Calculations with HSE03 in VASP 6.6.1 are carried out at several values of the share of Al replaced by Ga until the band gap of Al2SbAs (P-4m2) lies within 0.050 eV of 1.193 eV. The geometries were taken from an earlier relaxation with PBE. The settings open to calculation are restricted to 0, 25, 50 and 100 %.

The first calculation, at 25 %, yields 1.016 eV.

The result lies below the target. To learn which way to go, a second calculation is made at 0 %, giving 1.177 eV.

That result lies within the tolerance, and the search is complete.